## Finding the biaxial strain in the (100) plane that gives BaHfFe2Si2 (P4mm) a chosen density

This section searches for the biaxial strain in the (100) plane that gives BaHfFe2Si2 (P4mm) a density of 6.63 g/cm³, within 0.02 g/cm³, using PBE in GPAW. Only the settings -1.6, -0.8, 0, +0.8 and +1.6 % can be used for runs.

We start at +0.8 % and obtain 6.44 g/cm³.

The next run uses -0.8 %. It was chosen because the value so far is too low and because stretching a crystal usually lowers its density. The result is 6.60 g/cm³.

The last step went the right way but not far enough, so the next run is at -1.6 %, further on. It gives 6.68 g/cm³.

Since -1.6 % and -0.8 % are neighbours and their results enclose 6.63 g/cm³ without either being within the tolerance, no available setting satisfies the criterion. The closest result, 6.60 g/cm³, comes from -0.8 %. A straight line drawn between the two results meets the target at about -1.10 %.